Question: which of 10 crystals that contain tin has a band gap of 2.30 eV, within 0.07 eV? The band gap is calculated with PBE+D3(BJ) in GPAW, one candidate at a time. The structures were relaxed beforehand with r2SCAN+D3(BJ), a different method. Already known for all candidates is the mean atomic mass:

```
candidate         mean atomic mass (u)
SnS2 (I-42d)                      60.9
SnS2 (Fd-3m)                      60.9
ZnCdSn2O4 (Pmm2)                  59.9
SnS2 (P6_3mc)                     60.9
Sn2SeS3 (C2/m)                    68.8
SnS2 (CdI2 type)                  60.9
SnTe2 (P6_3mc)                   124.6
SnO2 (P6_3mc)                     50.2
SnSe2 (P6_3mc)                    92.2
SnCl4 (P2/c)                      52.1
```

The choice is guided by earlier results for crystals that contain tin: a higher mean atomic mass has mostly come with a smaller band gap.

First candidate: SnS2 (Fd-3m), with a band gap of 1.20 eV.

Since the result falls short of the target, the next candidate is chosen with a lower mean atomic mass. This is SnCl4, with a mean atomic mass of 52.1 u, and its calculation yields 2.27 eV.

With this result the search has found its crystal, after two runs.